For GeBiSbTe4 (single layer), we search for the biaxial strain in its plane that gives a film height of 10.98 Å, with a tolerance of 0.03 Å. The calculations use SevenNet-l3i5 in SevenNet. The settings we are able to run are 0, +1.2, +2.4 and +4.8 %, and no others.

Starting at 0 %, we obtain 11.21 Å.

The first run used the setting at one end of the range, and its result was already too high. That leaves only the settings on one side, so the next run uses +1.2 %, which gives 11.05 Å.

The direction was right but the step was too small. Going on to +2.4 %, we get 10.89 Å.

No available setting hits the target. The settings +1.2 % and +2.4 % are neighbours, and 10.98 Å falls between their results without either coming close enough. The best we have is +1.2 %, which gives 11.05 Å. Interpolating linearly between them, the target would be reached at about +1.7 %.

All runs from this page are collected below, in the order in which they were done.

```
strain (%)  height (Å)
0                11.21
1.2              11.05
2.4              10.89
```